This section determines the biaxial strain in the (111) plane at which CdTe (rock salt) has a strain normal to the plane of 0.914 %, to within 0.200 %, using PBEsol calculations in GPAW 26.7.0. I could run the calculations only at the following settings: -1.5, -0.75, +0.75 and +1.5 %.

I began at +1.5 %, which gave −1.711 %. It is known that a crystal that is stretched in a plane usually gets thinner across it. Because the current value was too low, this pointed to −0.75 % as the next setting, and the run there gave 0.894 %. The result meets the target of 0.914 % within the tolerance, which ended the search after two runs.